This section looks for the share of Cd replaced by Zn that brings the mean nearest-neighbour distance of MgCdTe2 (R3m) to 2.739 Å within 0.006 Å. Each run is a PET-OMat-S calculation in UPET 0.3.1. You can pick from 0, 33.3, 66.7 and 100 %, and no other settings are possible for the runs.

We start at 33.3 % and get 2.767 Å. That is too high. One run does not tell us which way to go, so we make a second run at 100 %, which gives 2.713 Å. Drawing a straight line through the last two results, the target lies near 68 %. The nearest available setting, 66.7 %, gives 2.738 Å. The result lies within the tolerance, which completes the search.